The aim of this series is to determine at which share of Ge replaced by Sn the density of Ge (diamond) reaches 5.58 g/cm³, within 0.02 g/cm³. Calculations with PET-OMAD-S in UPET 0.3.1 are used to answer this. Runs are possible at 0, 25, 50, 87.5 and 100 % and at no other settings.

The initial run was made at 100 % and produced 5.67 g/cm³. The first run used the setting at one end of the range, and its value came out too high. That leaves only the settings on one side, so 87.5 % is tried next. It gives 5.65 g/cm³. A straight line through the last two runs reaches the target at about 44 %. The nearest available setting is 50 %, which gave 5.57 g/cm³. This value agrees with the target of 5.58 g/cm³ within the tolerance, and the search ends here.